At which share of S replaced by Se does the volume per atom of MgHgS2 (P3m1) come to 26.2 Å³, within 0.2 Å³? Calculations with PBEsol in VASP are used to answer this. Calculations are available only at the following settings: 0, 16.7, 66.7, 83.3 and 100 %.

Starting at 0 %, the result is 24.0 Å³. The search proceeds to 66.7 % and obtains 26.3 Å³. This follows from the first run, made at the edge of the range, having returned too low a value, which left only one side to explore. The result agrees with the target of 26.2 Å³ within the tolerance, so the search stops here.